Which of 15 crystals that contain phosphorus has a median optical transition energy of 4.3 eV, within 0.1 eV? The median optical transition energy is calculated with r2SCAN in VASP, one candidate at a time. The band gap of every candidate is already known from earlier calculations. The table lists these values.

```
candidate,structure,band gap (eV)
Ba3AsPS8,P3m1,1.7
MgPbP2,I-42d,0.8
Ge2PN3,P2_1,1.1
MgP4,P2_1/c,0.8
Mg3BeGe4P8,C2,1.4
Si2PN3,P2_1,2.4
BP,zinc blende,1.4
Sc2In2P3F3,C2,0.7
BeGeP2,I-42d,1.2
CdSnP2,P-4m2,0.3
MgBeGe2P4,I-4,1.5
MgGeP2,I-42d,1.7
MgAs2P2,P2_1/c,0.4
CuSiPS,R3m,0.4
Mg2AsP7,P1,0.7
```

The choice of candidate rests on a trend from earlier results for crystals that contain phosphorus. Those with a larger band gap mostly show a higher median optical transition energy. First comes BP, whose median optical transition energy is 6.4 eV. The value exceeds the target. A crystal with a smaller band gap is next, MgAs2P2 with 0.4 eV, and it gives 4.3 eV. After two runs, MgAs2P2 gives 4.3 eV and meets the target.